## Finding the share of Zr replaced by Hf that gives ZrTaN2 (P-6m2) the wanted volume per atom

For ZrTaN2 (P-6m2), I'm looking for the share of Zr replaced by Hf that gives a volume per atom of 10.931 Å³ ± 0.010 Å³, using PET-OMAD-S in UPET. For this check, the available settings are 0, 33.3, 66.7 and 100 %, so the answer has to come from one of those.

Run 1 at 0 % comes out at 11.017 Å³. The value from the first run is too high, and that run used the end setting of the range. So the only settings worth trying are on the opposite side. With 66.7 % the result is 10.905 Å³.

Target is somewhere between 0 % and 66.7 %. Next run at 33.3 %: 10.960 Å³. The target of 10.931 Å³ lies between the results for 33.3 % and 66.7 %, which are neighbouring settings, but neither result is within the tolerance. The closest is 66.7 %, with 10.905 Å³. A straight line between the two results reaches the target at about 51 %.

All runs described above are collected in the table below, in run order.

```
share replaced (%)  volume per atom (Å³)
0                                 11.017
66.7                              10.905
33.3                              10.960
```